### Search over the biaxial strain in the (001) plane for a specified volume per atom in Mn5C2 (C2/c)

Target: a volume per atom of 8.626 Å³ for Mn5C2 (C2/c), within 0.030 Å³. The setting varied is biaxial strain in the (001) plane, and each run is carried out with PBEsol in GPAW 26.7.0. Calculations can be carried out only at -3, -1.5, 0, +1.5 and +3 %, so any answer is restricted to these settings.

We start at 0 %, which gives 8.777 Å³.

Because stretching a crystal usually gives it more volume and the current value is too high, the workflow selects −1.5 % as the next setting. It returns 8.630 Å³. This lies within the tolerance, so the search ends.